FeCo3Ni3Pt (P-4m2): matching a target mean nearest-neighbour distance through the strain along [001] under uniaxial stress

In this example we wanted to know at which strain along [001] under uniaxial stress the mean nearest-neighbour distance of FeCo3Ni3Pt (P-4m2) reached 2.5260 Å, within 0.0006 Å. We answered this with MACE-MPA-0 calculations in MACE. We could only run calculations at -0.8, 0, +0.8 and +1.6 %, so we limited the search to these settings.

As a starting point we chose +1.6 %. The result was 2.5278 Å. We were too high at this stage. Since stretching a crystal usually moves its atoms apart, we moved to 0 %, on the side that should correct this. That run gave 2.5212 Å. From the last two points, a straight line gave about +1.16 % for the target. The nearest available setting was +0.8 %. It gave 2.5246 Å. The search finished with no match. Between the neighbouring settings +0.8 % and +1.6 % the result passed through the target of 2.5260 Å, but neither run came within the tolerance. The closer of the two was +0.8 %, which gave 2.5246 Å. A straight line through both results reached the target at about +1.15 %.